# Search among crystals that contain silver for a target bulk modulus

This search covers 11 crystals that contain silver. It looks for a bulk modulus of 41 GPa, within 5 GPa. Each run is a PET-MAD-S 1.6 calculation in UPET for a single candidate.

The formation energy of each candidate is known from earlier calculations. The values are listed below.

| candidate | structure | formation energy (eV/atom) |
|---|---|---|
| La2MgTlAg4 | P4/mmm | -0.272 |
| Cu2AgPt | I4/mmm | -0.048 |
| Ag2Pt3 | C2/m | 0.047 |
| Ag2SbPS6 | Cm | -0.172 |
| AgInTe2 | R3m | -0.320 |
| Cu2AgSbS4 | I-42m | -0.289 |
| Cu2AgPSe4 | I-42m | -0.203 |
| Al2CuAgTe4 | Aem2 | -0.398 |
| InAg2Sn | P-6m2 | 0.083 |
| LiAgGeS3 | P2_1 | -0.689 |
| LiAg2Sn | Heusler | -0.197 |

The choice of candidates relies on earlier results for crystals that contain silver. There, the bulk modulus mostly rises with the formation energy. Those with a higher formation energy mostly have a higher bulk modulus.

The first candidate is La2MgTlAg4. Its bulk modulus comes out as 57 GPa.

The value lies above the target. So the next candidate should have a lower formation energy. AgInTe2 is chosen, at -0.320 eV/atom. Its result is 37 GPa.

The tolerance is met. This crystal is the result of the search.